Locating the strain along [100] under uniaxial stress that yields a desired transverse strain for VNi2 (Immm)

Using CP2K with LDA, we search for the strain along [100] under uniaxial stress that brings the transverse strain of VNi2 (Immm) to 0.63 % within 0.07 %. Runs can be carried out only at -2, -1, +1 and +2 %, with no intermediate settings.

The first run, at +2 %, gives -0.70 %. -1 % is chosen next because the value is too low and a crystal that is stretched in one direction usually shrinks across it. This run gives 0.30 %.

Linear estimation from the two latest runs gives about -2.0 %. The nearest available setting is -2 %, which returns 0.62 %. This value falls inside the tolerance, which concludes the search.

For reference, each run is listed below in order of execution.

\begin{tabular}{lr}
\hline
strain (\%) & transverse strain (\%) \\
\hline
2 & -0.70 \\
-1 & 0.30 \\
-2 & 0.62 \\
\hline
\end{tabular}